At which pressure does the mean nearest-neighbour distance of CrAgSeS (R3m) reach 2.427 Å, within 0.005 Å? Runs with MACE-MPA-0 in MACE answer this. The available settings are 0, 1.5, 3 and 6 GPa. No other setting can be run.

Starting at 0 GPa, the result is 2.470 Å. It is known that pressure usually brings the atoms closer together. Because the current value is too high, the next run used 3 GPa and obtained 2.439 Å. The step helped but fell short. Further on, at 6 GPa, the result is 2.412 Å. No available setting meets the tolerance. The target of 2.427 Å falls between the results of the adjacent settings 3 GPa and 6 GPa, with 3 GPa the closer at 2.439 Å. By linear interpolation the target would be reached at about 4.3 GPa.